We ask what share of Ca replaced by Hf brings the lattice parameter c of Ca2CdGe (Fmmm) to 10.0293 Å, allowing a deviation of 0.0100 Å. The answer is sought through calculations with PBE in GPAW 26.7.0. The calculations, however, can be carried out only at the settings 0, 6.25, 12.5 and 25 %, and the answer must therefore be sought among these values.

The first run, at 6.25 %, gives 10.0643 Å. The result exceeds the target. With only one run it is not yet known which way the setting should change, so a second run follows at 0 %, and it yields 10.1969 Å.

The last step went the wrong way, so the next run is made on the other side, at 12.5 %. It gives 10.0307 Å. This lies within the tolerance, and the search ends here.